For RuMo3Si8 (Cmmm), the strain along [010] under uniaxial stress giving a transverse strain of −0.44 % within 0.05 % is sought through PET-OMat-S calculations in UPET 0.3.1. Within this study, simulations are restricted to -2, -1, +1 and +2 %.

The first run, at −1 %, gives 0.22 %.

Physical reasoning sets the next step: a crystal that is stretched in one direction usually shrinks across it. As the value is too high, the search continues at +2 % and obtains −0.41 %.

This lies within the tolerance of the target, so the search ends after two runs.